Crystals of space group P-3m1 selected by their effective hole mass

Using r2SCAN+rVV10 in VASP, we calculate the effective hole mass of 14 crystals of space group P-3m1 one at a time until one reaches 1.2 mₑ, within 0.1 mₑ. As a starting point, the following table gives the minimum direct gap of each candidate, taken from earlier calculations.

| candidate | minimum direct gap (eV) |
|---|---|
| LaYAl2O6 | 4.365 |
| Ce2TiO6 | 1.288 |
| CdH2O2 | 2.584 |
| LaAl2BiO6 | 2.939 |
| GeBi4Te6S | 0.583 |
| Sc2Ge2Te5 | 0.776 |
| HfSnS4 | 2.029 |
| LaScAl2O6 | 4.235 |
| LaLuAl2O6 | 4.326 |
| Ge2Sb2Se5 | 0.329 |
| GaInS2 | 1.499 |
| PtSnS4 | 1.765 |
| ZnCdSe2 | 1.434 |
| K2Al2Sb2O7 | 3.940 |

Among crystals of space group P-3m1, a larger minimum direct gap has mostly gone together with a larger effective hole mass in earlier results, and the search makes use of this. The first candidate is LaLuAl2O6, and its effective hole mass comes out as 2.0 mₑ. Since the value is too high, we move to a crystal with a smaller minimum direct gap, namely LaAl2BiO6 at 2.939 eV. Its result is 1.9 mₑ. Being above the target, this result leads us to PtSnS4, which has a smaller minimum direct gap of 1.765 eV. The calculation returns 1.2 mₑ. That crystal meets the target within the tolerance, so the search concludes here, having taken three runs.